Locating a specified maximum zone-centre phonon frequency without LO shift among crystals that contain tantalum

The search covers 8 crystals that contain tantalum. Target: a maximum zone-centre phonon frequency without LO shift of 398 cm⁻¹, tolerance 7 cm⁻¹. Each candidate is calculated separately with optB88-vdW in VASP. Known volumes per atom of the candidates, from earlier calculations, are as follows.

| candidate | structure | volume per atom (Å³) |
|---|---|---|
| TaNbW2 | Heusler | 16.970 |
| TaW2Mo | Heusler | 16.474 |
| TaAl3 | Cmmm | 16.510 |
| TaN | WC type | 10.958 |
| TaMo | CsCl type | 16.825 |
| TaNiSi | half-Heusler | 15.188 |
| TaN | zinc blende | 13.491 |
| Ta3In | P4/mmm | 18.972 |

Guide for crystals that contain tantalum: a larger volume per atom mostly means a lower maximum zone-centre phonon frequency without LO shift, according to earlier results. Starting with TaNbW2, the calculated maximum zone-centre phonon frequency without LO shift is 227 cm⁻¹. Since the value falls short of the target, TaN (zinc blende) is chosen next for its smaller volume per atom of 13.491 Å³. Result: 393 cm⁻¹. This crystal is the one sought. The search is complete.